### A screen of crystals that contain bromine by Young's modulus

The aim is to find, among 11 crystals that contain bromine, a crystal whose Young's modulus is 32 GPa to within 1 GPa. Candidates were calculated one after another using r2SCAN in VASP 6.6.1. Earlier calculations provide the formation energy for every candidate, as given in the following table.

```
candidate,formation energy (eV/atom)
Cs2AgBiBr6 (Fm-3m),-1.4196
Sr2CaAsBr3 (P4/mmm),-2.1538
CsPbBr3 (cubic perovskite),-1.5918
Ag4Br3Cl (P-43m),-0.5250
Mg4AsBrCl4 (Amm2),-1.6309
RbCdBr3 (cubic perovskite),-1.5292
Sn2SbBr (P-6m2),-0.2427
SrCa2AsBr3 (P4/mmm),-2.1305
CsSnBr3 (cubic perovskite),-1.4733
Sr3AsBr3 (Pm-3m),-2.1920
Mg4AsBr3Cl2 (P-62m),-1.5448
```

In earlier results for crystals that contain bromine, crystals with a higher formation energy have mostly shown a lower Young's modulus. This observation is used to choose among the candidates.

Starting with CsSnBr3, the result is 26 GPa.

As the result falls short of the target, the search moves to a lower formation energy. The next candidate, Mg4AsBrCl4 (-1.6309 eV/atom), yields 31 GPa.

This is the crystal that was looked for, and the search concludes after two runs.